Target: a minimum direct gap of 8.733 eV, within 0.100 eV. Candidates: 12 crystals that contain potassium. Each is calculated in turn with TASK in GPAW. Atomic positions and cells were first relaxed with r2SCAN.

The table lists the known mean atomic mass for each candidate.

| candidate | structure | mean atomic mass (u) |
|---|---|---|
| K3TeF | Pm-3m | 52.78 |
| K2CuSb | Cmcm | 65.88 |
| K2Te | antifluorite | 68.60 |
| K2Mg2SbP | P4mm | 46.59 |
| KSnI3 | cubic perovskite | 107.70 |
| KCl | rock salt | 37.27 |
| KTaO3 | cubic perovskite | 53.61 |
| K4ZnAs2 | R-3m | 53.09 |
| KFeSe2 | C2/c | 63.22 |
| RbK2BiI6 | Fm-3m | 113.40 |
| K2Se | antifluorite | 52.39 |
| KIrS2 | P-3m1 | 73.86 |

The choice is guided by earlier results for crystals that contain potassium: where the mean atomic mass is higher, the minimum direct gap is mostly smaller.

The first candidate is K4ZnAs2, with a minimum direct gap of 2.728 eV.

Too low. Next comes KCl, with a lower mean atomic mass of 37.27 u. Result: 8.763 eV.

This is the crystal that was looked for, so the search ends.